**Setting the minimum direct gap of HfTiO4 (Pc) by variation of biaxial strain in the (001) plane**

Calculations (r2SCAN, VASP 6.6.1) are used to find at which biaxial strain in the (001) plane the minimum direct gap of HfTiO4 (Pc) equals 3.48 eV, to within 0.01 eV. The calculations used structures previously relaxed with PBEsol. No settings other than -2.4, -1.6, -0.8 and 0 % can be run.

A first run at 0 % gives 3.39 eV. The first run was made at an end of the available range and gave a value that was too low, so only settings on one side remain. -1.6 % was run next and gave 3.46 eV. The last two runs, joined by a straight line, put the target near -2.06 %. At -2.4 %, the nearest available setting, 3.48 eV is obtained. This is within the tolerance, and the search ends.